Selection of a crystal with a target mean nearest-neighbour distance from crystals of space group Cm that contain nitrogen

Which of 9 crystals of space group Cm that contain nitrogen has a mean nearest-neighbour distance of 1.576 Å, within 0.003 Å? The candidates are calculated one by one with rev-vdW-DF2 in VASP. The known mean atomic masses of the candidates are listed in the table below.

| candidate | mean atomic mass (u) |
|---|---|
| InB4As2N3 | 35.0 |
| AlB4AsN4 | 20.1 |
| B3PN2 | 15.2 |
| AlB4As2N3 | 26.2 |
| GaB4As2N3 | 30.5 |
| Ta2W4CN5 | 98.3 |
| GaB3AsN3 | 27.4 |
| AlB4SbN4 | 24.8 |
| Al2B4PN5 | 16.5 |

In earlier results for crystals of space group Cm that contain nitrogen, the mean atomic mass and the mean nearest-neighbour distance mostly rise together: a higher mean atomic mass goes with a larger mean nearest-neighbour distance. This is used to select candidates. The first crystal calculated is AlB4SbN4, with the result 1.551 Å. The result lies below the target. Moving to a higher mean atomic mass, the next candidate is GaB3AsN3, at 27.4 u, and it gives 1.571 Å. As the value falls short of the target, the next candidate is chosen with a higher mean atomic mass. This is GaB4As2N3 (30.5 u), which yields 1.602 Å. After three runs, no crystal satisfying the criterion has been found. The results obtained and the rule that directed the search indicate a mean atomic mass in the range from 27.4 u to 30.5 u for the wanted crystal. No candidate that has not yet been tried lies in this range. The nearest value recorded is 1.571 Å, for GaB3AsN3.